PBEsol calculations in Quantum ESPRESSO are used to find the biaxial strain in the (001) plane at which the volume per atom of Ta3VO10 (Pm) equals 13.05 Å³ to within 0.05 Å³. Runs are available at -3, -1.5, 0, +1.5 and +3 % and at no other settings.

Starting at +1.5 %, we get a result of 13.56 Å³. The value obtained so far is too high. Since stretching a crystal usually gives it more volume, the next run uses -1.5 %, which gives 13.08 Å³. The result is close enough to the target of 13.05 Å³, and no further runs are needed.